Calculations with MACE-MPA-0 in MACE were used to determine the share of Zn replaced by Mg at which the volume per atom of ZnO (rock salt) reaches 9.80 Å³, within 0.03 Å³. No settings other than 0, 25, 50, 75 and 100 % were considered in the calculations.

The first run, at 50 %, gives 9.94 Å³. The value is too high. Since one run does not show which way to go, a second run is made at 75 %. It gives 9.79 Å³. This value lies within the tolerance, so the search was concluded after two runs. From an interpolation between the runs, exactly 9.80 Å³ is expected at about 73.3 %.